Using VASP 6.6.1 and PBEsol, we look for the share of Se replaced by S at which the calculated volume per atom of MgSe (NiAs type) equals 17.49 Å³, allowing a deviation of 0.10 Å³. Only 0, 16.7, 66.7, 83.3 and 100 % are available as settings for the runs, and any answer must be chosen from among them.

The first calculation, at 0 %, yields 20.29 Å³.

Since the first run already sat at an end of the range and came out too high, the search can only move the other way. 16.7 % gives 19.81 Å³.

A linear estimate from the last two runs puts the target at roughly 97 %. The nearest setting available is 100 %, which gives 17.45 Å³.

That meets the target of 17.49 Å³: at 100 % the value is 17.45 Å³, and the search ends after three runs.